**Identification of a crystal with a given density among crystals that contain gallium**

Calculations with PBE in GPAW 26.7.0 are used to find, among 11 crystals that contain gallium, one with a density of 5.56 g/cm³ within 0.06 g/cm³. Each calculation treats a single candidate. Known values of the mean atomic mass for the candidates are as follows.

\begin{tabular}{lrr}
\hline
candidate & structure & mean atomic mass (u) \\
\hline
Ga2BC2 & I4/mmm & 34.9 \\
AlGa & P-3m1 & 48.4 \\
GaB3As4 & P-43m & 50.2 \\
Ga2CoTe4 & P-42m & 101.3 \\
AlGaIn2Sb4 & Pmm2 & 101.7 \\
GaTe & NiAs type & 98.7 \\
GaInSbAs & P222\_1 & 95.3 \\
AlGa5SbAs5 & P3m1 & 72.7 \\
TaGa6W & C2/m & 97.9 \\
Ga3Sb2As & Imm2 & 87.9 \\
Ga5InAs6 & Cm & 76.1 \\
\hline
\end{tabular}

In earlier results for crystals that contain gallium, the mean atomic mass and the density mostly rise together, a higher mean atomic mass corresponding to a higher density. This trend directs the search. The search begins with AlGa. Its density is 4.54 g/cm³. This is too low, so a crystal with a higher mean atomic mass is taken next: AlGa5SbAs5, with a mean atomic mass of 72.7 u. It gives 4.84 g/cm³. Since the value is too low, the search moves to a higher mean atomic mass and takes Ga3Sb2As (87.9 u), which yields 5.24 g/cm³. The last two results, connected by a straight line, point to a mean atomic mass of about 100.1 u. The next candidate is therefore Ga2CoTe4, whose mean atomic mass of 101.3 u is closest. Its result is 5.56 g/cm³. This is the crystal that was looked for, and the search stops here.